# Finding the strain along [010] under uniaxial stress that gives MnP (Pnma) a target maximum atomic spin moment

Here the goal is a maximum atomic spin moment of 1.554 μB for MnP (Pnma), to within 0.006 μB, by adjusting the strain along [010] under uniaxial stress. I did the calculations with PBE in VASP. The only settings I can do runs at are -1.5, 0, +1.5 and +3 %.

I started at 0 % and got 1.491 μB. This is below the target, but one run isn't enough to know where to go, so the second run was at +3 %, giving 1.555 μB. Since this is within the tolerance, I ended the search here.